### Finding the biaxial strain in the (11-20) plane that gives LiO (P6_3/mmc) its target density

Goal: find the biaxial strain in the (11-20) plane at which the density of LiO (P6_3/mmc) reaches 2.28 g/cm³, within 0.01 g/cm³. We run PBEsol calculations in VASP. The only settings we can calculate are -3, -1.5, 0, +1.5 and +3 %.

First run at 0 %: 2.38 g/cm³. So far the value is too high, and stretching a crystal usually lowers its density. This points to +3 % as the next setting. It gives 2.28 g/cm³. The result falls within the tolerance, and the search ends.